Exercise: searching crystals that contain nitrogen for a wanted band gap

Exercise: which of 13 crystals that contain nitrogen has a band gap of 5.25 eV, within 0.20 eV? The band gap is calculated with B3LYP in the unnamed plane-wave code, one candidate at a time. All structures were first relaxed. This was done with PBE.

Each candidate comes with a known mean atomic mass, shown in the table.

| candidate | mean atomic mass (u) |
|---|---|
| Si2N2O (Imm2) | 20 |
| SiGeN2O (Cc) | 29 |
| AlN (WC type) | 20 |
| Ge2N2O (Imm2) | 38 |
| Y2Sc3InN6 (Pm) | 43 |
| SiGe3Sn4N8 (P1) | 52 |
| Zn4SiGe3N8 (P1) | 39 |
| In5BN6 (Pmm2) | 56 |
| InN (wurtzite) | 64 |
| YSc2N3 (Cmcm) | 37 |
| ScInN2 (R-3m) | 47 |
| YIn2N3 (Cmcm) | 60 |
| AlN (wurtzite) | 20 |

To choose, we look at earlier results for crystals that contain nitrogen. There, a smaller band gap mostly goes with a higher mean atomic mass.

First we calculate AlN (wurtzite). This gives 6.01 eV. This is too high. So we pick a crystal with a higher mean atomic mass: SiGeN2O, with 29 u. It gives 5.35 eV. This is the crystal sought. We found it after two runs.